We look for the biaxial strain in the (0001) plane at which ZrHfS4 (P-3m1) has a volume per atom of 21.348 Å³. A result within 0.050 Å³ of this counts as a match. All runs use MACE-MPA-0+D3(BJ) in MACE 0.3.16. Before we look for an answer, keep in mind that calculations can only be run at a fixed set of settings, namely -1.6, -0.8, 0, +0.8 and +1.6 %.

We begin at 0 %. This first run gives 21.833 Å³.

Let us use what we know from physics. The current value is too high, and stretching a crystal usually gives it more volume. That points us toward −1.6 %, and the calculation gives 21.341 Å³.

This is close enough to the target of 21.348 Å³, so the search ends after two runs.